Crystals of space group R-3m with a specified elastic constant C33

Problem: which of 16 crystals of space group R-3m has an elastic constant C33 of 182 GPa within 10 GPa? The elastic constant C33 is calculated one candidate at a time with PBEsol in the unnamed plane-wave code.

Known volume per atom of the candidates (earlier calculations):

| candidate | volume per atom (Å³) |
|---|---|
| Ta3Mo2 | 16.59 |
| KSbO2 | 16.36 |
| Mg3ZnSn2O8 | 11.35 |
| Ti3Mo2 | 15.71 |
| Mg2GaIn3O8 | 12.22 |
| HfNbSi2 | 17.50 |
| KYF4 | 15.69 |
| CuMo | 13.63 |
| MoGeO2 | 11.68 |
| Lu2C | 19.93 |
| YSc2Ga2N5 | 11.05 |
| Pt3Ru2 | 14.37 |
| TiW4 | 15.56 |
| Ti3N2 | 10.93 |
| BaHgS2 | 37.78 |
| Mg8TeSe4S3 | 19.88 |

Earlier results for crystals of space group R-3m show that those with a larger volume per atom mostly have a lower elastic constant C33. This guides the choice of the next candidate. Run 1: Mg8TeSe4S3, 125 GPa. Since the value lies below the target, HfNbSi2 is chosen for its smaller volume per atom of 17.50 Å³. It yields 182 GPa. With this result the crystal matches the target of 182 GPa within the tolerance, and the search stops.